We look for the strain along [100] under uniaxial stress that brings the transverse strain of Bi2SeO2 (I4/mmm) to -0.36 % within 0.05 %, calculating with LDA in CP2K. Within this protocol, a run can be made at each of -1.5, -0.75, +0.75 and +1.5 %, and at no setting outside this list.

Starting at +1.5 %, the result is -0.46 %.

Because a crystal that is stretched in one direction usually shrinks across it, a result that is too low tells us which side to search next. The protocol takes +0.75 % and obtains -0.23 %. The target of -0.36 % lies between the results for +0.75 % and +1.5 %, which are neighbouring settings, but neither result is within the tolerance. The closest is +1.5 %, with -0.46 %. A straight line between the two results reaches the target at about +1.17 %.